**Finding the volume per atom at which ZnS (zinc blende) reaches a target pressure**

The pressure of ZnS (zinc blende) is to be brought to 3.5 GPa, within 0.1 GPa. The required volume per atom is found by runs with revPBE, done in the unnamed plane-wave code. No settings other than 19.545, 19.727, 19.785, 19.889, 20.303 and 20.516 Å³ can be used for the runs.

First, 20.303 Å³ is tried. It gives 1.3 GPa. The present value is too low. The side to search is set by a known relation: a smaller volume means a higher pressure. Accordingly 19.889 Å³ is used. It yields 2.9 GPa.

A straight line through the last two results points to about 19.734 Å³. The closest available setting, 19.727 Å³, gives 3.5 GPa. This lies within the tolerance of the target. The search is finished after three runs.